The work function of 10 films that contain copper is calculated one candidate at a time, with PBE in the unnamed code, until one comes within 0.030 eV of 4.772 eV. The mean nearest-neighbour distance of each candidate, known from earlier calculations, is listed in the following table.

<table>
<tr><th>candidate</th><th>crystal structure</th><th>film</th><th>mean nearest-neighbour distance (Å)</th></tr>
<tr><td>BaCu(10-10)</td><td>P6_3/mmc</td><td>3.9 Å</td><td>2.74</td></tr>
<tr><td>TiNiCu2(001)</td><td>–</td><td>12 Å, Ni at the surface</td><td>2.47</td></tr>
<tr><td>TiAlCu2(110)</td><td>P4mm</td><td>8.3 Å</td><td>2.51</td></tr>
<tr><td>Al4CuRu(100)</td><td>P4/nmm</td><td>4.1 Å</td><td>2.44</td></tr>
<tr><td>TiCu(101)</td><td>P4/nmm</td><td>8.3 Å</td><td>2.58</td></tr>
<tr><td>Zn2Cu3Au(001)</td><td>–</td><td>13 Å, Zn at the surface</td><td>2.60</td></tr>
<tr><td>Cu2GeSe3(010)</td><td>Imm2</td><td>11.9 Å</td><td>2.37</td></tr>
<tr><td>Cu3Sb(100)</td><td>Pmmn</td><td>4.3 Å</td><td>2.57</td></tr>
<tr><td>Al2Cu2Pt(001)</td><td>C2/m</td><td>8.9 Å</td><td>2.49</td></tr>
<tr><td>CuAuSn4Bi4(100)</td><td>C2</td><td>6.6 Å</td><td>2.72</td></tr>
</table>

For films that contain copper, a larger mean nearest-neighbour distance has in earlier results usually been accompanied by a smaller work function. The next candidate was selected accordingly. The first calculation, for TiCu(101), yields a work function of 4.274 eV. To raise the result, a candidate with a smaller mean nearest-neighbour distance is selected: Al2Cu2Pt(001) (2.49 Å), giving 3.802 eV. The calculation for Al2Cu2Pt(001) moved the result away from the target, in contradiction to the rule of thumb. The mean nearest-neighbour distance alone does not decide the outcome, and further candidates are calculated. Since the result is too low, Cu2GeSe3(010) is chosen next for its smaller mean nearest-neighbour distance of 2.37 Å. Its calculated value is 4.773 eV. This crystal is therefore the one sought.